Among 11 crystals of four elements, the aim is to find a crystal with an effective electron mass of 1.91 mₑ, within 0.02 mₑ. Each candidate is calculated in turn, using LDA in VASP. The table below lists the band gap of each candidate, as known from earlier calculations.

<table>
<tr><th>candidate</th><th>band gap (eV)</th></tr>
<tr><td>BaZr2PbO6 (Pm)</td><td>3.3</td></tr>
<tr><td>Ba3NaBiO6 (R-3c)</td><td>2.1</td></tr>
<tr><td>MgZn2CdO4 (Pmm2)</td><td>0.8</td></tr>
<tr><td>SrAl2SnO6 (R32)</td><td>0.8</td></tr>
<tr><td>Cs2MgAsI (Ima2)</td><td>1.0</td></tr>
<tr><td>Sc2TaNbO8 (P2)</td><td>3.7</td></tr>
<tr><td>NbPb2BiO6 (Pmm2)</td><td>1.2</td></tr>
<tr><td>NaNbAg2S4 (I-42m)</td><td>0.7</td></tr>
<tr><td>La2GaBO6 (Fm-3m)</td><td>3.3</td></tr>
<tr><td>YSc3InN5 (Cm)</td><td>0.6</td></tr>
<tr><td>Sr2ZrPbO6 (P4/mmm)</td><td>2.1</td></tr>
</table>

Among crystals of four elements, earlier results show that those with a larger band gap mostly have a larger effective electron mass. This guides the choice of the next candidate. The first candidate is BaZr2PbO6, whose effective electron mass comes out as 0.68 mₑ. This is too low, so the next candidate should have a larger band gap. The choice is Sc2TaNbO8, whose band gap is 3.7 eV, and it gives 1.92 mₑ. The result matches the target of 1.91 mₑ within the tolerance, so the search stops with this crystal.